Which share of O replaced by N gives HfTiO4 (Cm) the maximum gap near the Fermi level we want

This search looks for the share of O replaced by N that gives HfTiO4 (Cm) a maximum gap near the Fermi level of 1.594 eV, within 0.050 eV. All runs use PBE in Quantum ESPRESSO. Only a fixed set of settings is available for runs, namely 0, 4.17, 6.25 and 12.5 %.

At 0 %, the first calculation gives 3.054 eV. With the first run at one end of the range and its value too high, the remaining choices all lie on one side. Running 6.25 % gives 1.744 eV.

Going further in the same direction, the run at 12.5 % gives 1.624 eV. This is close enough to 1.594 eV: 12.5 % gives 1.624 eV. That makes three runs altogether.